The question is at which biaxial strain in the (100) plane the mean nearest-neighbour distance of Ti2CN (P4/mmm) reaches 2.1512 Å, within 0.0005 Å. Calculations with PET-OMat-S in UPET 0.3.1 answer it. Runs are available only at 0, +0.5, +1 and +1.5 %.

Run one is at 0 % and gives 2.1450 Å.

The last result was too low. The next setting was chosen on the side indicated by a known effect. That effect is that stretching a crystal usually moves its atoms apart. With +1 %, the value is 2.1515 Å.

The target of 2.1512 Å is reached within the tolerance. The search ends here after two runs.